**Screening crystals of four elements by Fermi velocity**

We search 12 crystals of four elements for a Fermi velocity of 7.602 ×10⁵ m/s within 0.200 ×10⁵ m/s, computing one candidate at a time with WC in GPAW 26.7.0. A separate r2SCAN relaxation fixed the crystal structures before this step.

The table below lists the mean atomic mass of every candidate, which is already known.

| candidate | mean atomic mass (u) |
|---|---|
| CuGeTeSe (P4/mmm) | 85.7 |
| CoNiSiGe (Pmm2) | 54.6 |
| HgSnTeS (P4/mmm) | 119.7 |
| LiCdPtSn (F-43m) | 108.3 |
| TiTaSiC (R3m) | 67.2 |
| InCuAgIr (Pmmm) | 119.6 |
| HfTaSiC (R3m) | 99.9 |
| AlGaSbN (Pmm2) | 58.1 |
| CuAuSnBi (P3m1) | 147.1 |
| PtGeTeSe (P4/mmm) | 118.6 |
| CuAgSnBi (P3m1) | 124.8 |
| CuPdSnBi (P3m1) | 124.4 |

For crystals of four elements, previous calculations show that mean atomic mass and Fermi velocity mostly rise together. A higher mean atomic mass thus points to a higher Fermi velocity, and we choose accordingly. You start with InCuAgIr, which gives 6.718 ×10⁵ m/s. To raise the value, you take CuAgSnBi, with a higher mean atomic mass (124.8 u), and obtain 8.439 ×10⁵ m/s. Too high, so you choose HgSnTeS, whose mean atomic mass is lower at 119.7 u. The calculation gives 7.506 ×10⁵ m/s. The value is close enough to 7.602 ×10⁵ m/s, so this crystal is the answer.